Calculations with PET-OMAD-S in UPET 0.3.1 were made, one candidate at a time, to find which of 11 crystals that contain aluminium reached a volume per atom of 10.4 Å³, within 0.5 Å³.

For all candidates, the mean atomic mass had already been established. It is listed below.

| candidate | structure | mean atomic mass (u) |
|---|---|---|
| Al2GaInS6 | Cm | 43.1 |
| GaAl3N4 | Cm | 25.8 |
| YAl2In3N6 | Cm | 47.6 |
| Al3SbAsP | Imm2 | 51.4 |
| Al2Ga3AsN4 | R3m | 39.4 |
| Al5In2 | C2/m | 52.1 |
| Al4Pt | I4/mmm | 60.6 |
| AlCo | CsCl type | 43.0 |
| La2Al6AgAu | P4mm | 74.5 |
| Al2In2AsP3 | Amm2 | 56.4 |
| GaAlSb2 | R-3m | 85.1 |

In selecting candidates, I relied on the trend found earlier for crystals that contain aluminium: those with a higher mean atomic mass mostly showed a larger volume per atom. The first candidate was Al4Pt, whose volume per atom came out as 15.4 Å³. To bring the value down, the search moved to a lower mean atomic mass: Al2GaInS6, with 43.1 u, gave 19.9 Å³. The result for Al2GaInS6 moved away from the target, against the rule of thumb, which showed that the mean atomic mass was not all that mattered. The search was continued. To bring the value down, the search moved to a lower mean atomic mass: GaAl3N4, with 25.8 u, gave 10.7 Å³. This was the crystal that had been sought, and the search ended there.